The density of EuH2 (Pnma) is to be brought to 6.82 g/cm³, within 0.01 g/cm³, by adjusting the biaxial strain in the (001) plane. Each setting is calculated with PBEsol using VASP. Calculations are available only at the following settings: -1.5, -0.75, 0, +0.75 and +1.5 %.

The first run, at 0 %, gives 6.89 g/cm³. Because stretching a crystal usually lowers its density, a value that is too high points the search towards +0.75 %, where the result is 6.82 g/cm³. This is within the tolerance, and the search ends after two runs.